## Selecting one of the crystals of space group I-4m2 by its maximum zone-centre phonon frequency without LO shift

The aim was to find, among 11 crystals of space group I-4m2, a crystal whose maximum zone-centre phonon frequency without LO shift is 187.2 cm⁻¹ to within 20.0 cm⁻¹. Each candidate was calculated separately using PBEsol in VASP 6.6.1. Earlier calculations provide the bulk modulus for every candidate, as shown in the following table.

```
candidate    bulk modulus (GPa)
Cd2HgTe3                  41.64
Cd2HgSe3                  52.08
SnSiO4                   187.28
Si4GeSn                   77.45
Al2InP2N                  97.77
Al2InN3                  177.58
AlB2Sb3                   81.75
Mg2Zn2CdTe5               42.44
Ga2InP3                   77.91
Hg3Te2S                   46.50
Ga2CuSbS2                 69.05
```

Among crystals of space group I-4m2, a higher bulk modulus has generally gone together with a higher maximum zone-centre phonon frequency without LO shift in earlier results. The selection here is guided accordingly. For the first candidate, SnSiO4, the maximum zone-centre phonon frequency without LO shift comes out as 847.0 cm⁻¹. That is too high, so the next candidate should have a lower bulk modulus: Cd2HgTe3, at 41.64 GPa. It gave 147.8 cm⁻¹. A linear estimate from the last two results points to a bulk modulus near 49.85 GPa. The closest remaining candidate is Cd2HgSe3, at 52.08 GPa, which gives 182.7 cm⁻¹. This crystal is accordingly the one that was being looked for, and no further candidates need to be examined.